Our goal: tune the share of Cl replaced by Br until the lattice parameter a of CsRbPdCl6 (F-43m) comes to 10.07 Å, to within 0.02 Å. Each run is a PBEsol calculation done in GPAW 26.7.0. Keep in mind that runs are possible only at 0, 16.7, 83.3 and 100 %, and at no other setting.

The first run is at 100 %, and it gives 10.45 Å.

Starting at the edge of the available settings gave a value above what we want. Nothing lies past that edge, so the search can only continue inward, with 83.3 %. That run gives 10.38 Å.

A straight line through the two most recent points crosses the target at about 9 %. Running at the nearest setting, 16.7 %, gives 10.07 Å.

This result is close enough to the target of 10.07 Å, which ends the search.